The aim is to find the share of Zn replaced by Cd that brings the volume per atom of Mg2Zn3O5 (Imm2) to 13.479 Å³ with a tolerance of 0.100 Å³. Calculations are carried out at the r2SCAN level in VASP. The settings considered here are limited to 0, 33.3, 66.7 and 100 %.

A first run is performed at 100 % and gives 14.413 Å³. The starting setting lay at the end of the available range and produced a value that was too high. Only settings on one side are thus admissible, and 33.3 %, tested next, gives 12.610 Å³. A straight line through the last two runs reaches the target at approximately 65 %. The nearest available setting, 66.7 %, gives 13.473 Å³. Agreement with 13.479 Å³ is thus achieved within the tolerance, concluding the search after three runs.